I looked for the pressure at which the lattice parameter b of MoSnO4F2 (Pmmm) reaches 4.0563 Å, within 0.0030 Å, by calculating it with PET-MAD-S 1.6 in UPET. Only 0, 2, 4 and 6 GPa can be used as settings.

Starting at 6 GPa, I obtain 4.0353 Å.

The value so far is too low. Since pressure usually shortens the lattice parameters, I moved to 4 GPa, which gave 4.0563 Å.

The value is within the tolerance, so the search was complete after two runs.